Which strain along [001] under uniaxial stress brings the volume per atom of Si3Sn3N8 (Pm) to a set value?

Which strain along [001] under uniaxial stress gives Si3Sn3N8 (Pm) a volume per atom of 13.27 Å³, to within 0.01 Å³? Runs with PBEsol in VASP 6.6.1 settle the question. Only the settings -1.6, -0.8, 0, +0.8 and +1.6 % are available for runs.

The search begins at 0 %, which gives 13.23 Å³.

The current value is too low. From physics we know that stretching a crystal usually gives it more volume, so +0.8 % is the sensible next choice. It yields 13.26 Å³. With this result the search is complete.